For 13 crystals of space group R3 that contain oxygen, the shear modulus is not yet known. The crystal that reaches 76.5 GPa, within 2.0 GPa, is located by calculating the candidates successively with MACE-MPA-0 in MACE.

For each of the candidates, the formation energy is already known from previous calculations and is shown below.

```
candidate    formation energy (eV/atom)
ZnCdGePbO6                        −1.36
Sc2TiInO6                         −3.01
MgZn5O6                           −1.77
Al2GaBiO6                         −2.32
MgTeO                             −1.36
ScIn3O6                           −2.19
Li2TaAsO6                         −2.23
AlGaIn2O6                         −2.11
LaRu2SbO6                         −1.66
LiSn2BiO6                         −1.70
AlGa3In4O12                       −1.95
Li2TaOsO6                         −2.13
K2BiSbO6                          −1.56
```

The choice follows a trend seen in earlier results for crystals of space group R3 that contain oxygen, in which a higher formation energy mostly goes with a lower shear modulus. For LaRu2SbO6, the first candidate, the calculation yields 35.0 GPa. Since the value is too low, Li2TaAsO6 is calculated next, its formation energy (−2.23 eV/atom) being lower. The result is 110.1 GPa. Drawing a straight line through the last two points, one expects the target at a formation energy of roughly −1.97 eV/atom. AlGa3In4O12, with −1.95 eV/atom, lies nearest to this and yields 75.3 GPa. This crystal is the one sought, and the search concludes after three runs.